In this section I look among 9 point defects in crystals that contain tin for one whose defect formation energy is 4.20 eV, to within 0.20 eV. Each candidate was calculated in turn with MACE-MPA-0, using MACE 0.3.16. For each candidate I already have the outward shift of the neighbours from previous calculations, which the following table lists.

| candidate | crystal structure | defect | mean outward shift of neighbours (Å) |
|---|---|---|---|
| SiGe2SnO8 | Cmm2 | O vacancy (next to 2 Ge and 1 Si), cell of 23 atoms | 0.1 |
| HfSi2GeSn2N8 | Pm | N vacancy (site 5 of 8), cell of 27 atoms | -0.1 |
| Si2Ge3Sn | P3m1 | Sn-on-Si antisite (site 2 of 2), cell of 24 atoms | 0.2 |
| Sr2HfSnO6 | C2/m | Sr vacancy, cell of 29 atoms | 0.3 |
| HfGeSn2O8 | Immm | O vacancy (next to 1 Hf and 2 Sn), cell of 23 atoms | 0.0 |
| In3Cu8Sn | R3m | Cu vacancy (site 1 of 4), cell of 35 atoms | 0.0 |
| Si2GeSn | P-4m2 | Ge-on-Sn antisite, cell of 32 atoms | -0.1 |
| Rb2Sn2O3 | R-3m | O vacancy, cell of 27 atoms | 0.0 |
| HfSn3O8 | P2/m | O vacancy (site 4 of 4), cell of 23 atoms | 0.1 |

My choice is guided by earlier results for point defects in crystals that contain tin, in which those with a larger outward shift of the neighbours mostly also show a higher defect formation energy.

For the O vacancy in Rb2Sn2O3, the first candidate, I obtain 3.97 eV.

The result is below the target. Moving to a larger outward shift of the neighbours, I took the O vacancy in SiGe2SnO8, at 0.1 Å, which gives 4.29 eV.

That matches the target of 4.20 eV, and the search among the crystals is complete.